The target is a maximum gap near the Fermi level of 1.632 eV ± 0.090 eV for SnO2 (rutile). The share of O replaced by P is varied and each setting is evaluated with HSE06 in the unnamed plane-wave code. Calculations are available only at the following settings: 0, 3.12, 6.25 and 12.5 %.

The search starts at 0 %, giving 2.930 eV. An extreme setting was tried first. Its result was too high, which leaves only the settings on one side of it. Of these, 6.25 % is run next and gives 1.453 eV.

The results at 0 % and 6.25 % bracket the target. A run at 3.12 %, between them, yields 1.678 eV. As this is within tolerance of the target value, no further runs are needed. The interpolated setting for exactly 1.632 eV is about 3.76 %.